# A wanted mean nearest-neighbour distance and where to find it among crystals of the CdI2 type

Using PET-OMat-S in UPET 0.3.1, we calculate the mean nearest-neighbour distance of 14 crystals of the CdI2 type one at a time until we find one that reaches 2.612 Å within 0.010 Å. The mean atomic mass of each candidate is known beforehand and is listed below.

<table>
<tr><th>candidate</th><th>mean atomic mass (u)</th></tr>
<tr><td>V2N</td><td>38.6</td></tr>
<tr><td>MnCo2</td><td>57.6</td></tr>
<tr><td>BaSi2</td><td>64.5</td></tr>
<tr><td>Al2Pt</td><td>83.0</td></tr>
<tr><td>SrSi2</td><td>47.9</td></tr>
<tr><td>IrRu2</td><td>131.5</td></tr>
<tr><td>NbMo2</td><td>94.9</td></tr>
<tr><td>CaSi2</td><td>32.1</td></tr>
<tr><td>CoNi2</td><td>58.8</td></tr>
<tr><td>W2Mo</td><td>154.5</td></tr>
<tr><td>Ir2Ru</td><td>161.8</td></tr>
<tr><td>Ni2Pd</td><td>74.6</td></tr>
<tr><td>Pt2Rh</td><td>164.4</td></tr>
<tr><td>Co2Rh</td><td>73.6</td></tr>
</table>

For crystals of the CdI2 type, earlier results suggest that the mean atomic mass and the mean nearest-neighbour distance tend to rise together: a higher mean atomic mass mostly comes with a larger mean nearest-neighbour distance. This helps us choose among the candidates. The search opens with CoNi2, whose calculated mean nearest-neighbour distance is 2.471 Å. To raise the result, a candidate with a higher mean atomic mass is selected: Al2Pt (83.0 u), giving 2.615 Å. Since this is within the tolerance of the target, this crystal is the one we were looking for.